## Tuning the biaxial strain in the (100) plane to reach a chosen density for Sr2HfRuO6 (C2/m)

We wanted to find the biaxial strain in the (100) plane at which the density of Sr2HfRuO6 (C2/m) came to 7.19 g/cm³, within 0.02 g/cm³, and answered this with r2SCAN calculations in VASP 6.6.1. Calculations were limited to the settings -2, -1, 0, +1 and +2 %.

At +2 %, the first calculation gave 6.92 g/cm³.

Given a value that was too low, and given that stretching a crystal usually lowers its density, the search moved to +1 %. The calculation returned 7.02 g/cm³.

The linear estimate from the last two runs was about -0.7 %. The closest setting available was -1 %, and it gave 7.20 g/cm³.

With the result inside the tolerance around the target of 7.19 g/cm³, the search finished after three runs.